The goal is a mean nearest-neighbour distance of 1.9091 Å for Hf2TiGeO8 (Cm), with a tolerance of 0.0005 Å, and the setting we vary is the biaxial strain in the (001) plane. Each run is a SevenNet-0 calculation in SevenNet. Runs exist for -0.5, 0, +0.5 and +1 %. Those are the only settings we can pick from.

So first we try 0 %. That gives 1.9127 Å. The value so far is too high. We know that stretching a crystal usually moves its atoms apart, so the next setting should lie on the side that corrects this. That points to -0.5 %, which gives 1.9092 Å. This result is within the tolerance, which ends the search.